The question is at which pressure the mean nearest-neighbour distance of Y3Sc4InN8 (Pm) reaches 2.2703 Å, within 0.0010 Å. Calculations with MACE-MPA-0 in MACE 0.3.16 answer it. The only settings that can be computed are 0, 1.5, 3 and 6 GPa.

The first run is at 0 GPa. It gives 2.2903 Å. The last value was too high. It is known that pressure usually brings the atoms closer together. We therefore try 3 GPa. With this setting the result is 2.2805 Å.

A straight line through the two latest runs suggests about 6.1 GPa. The run is made at 6 GPa, the closest available setting. It gives 2.2710 Å. The target of 2.2703 Å is met at 6 GPa, with 2.2710 Å.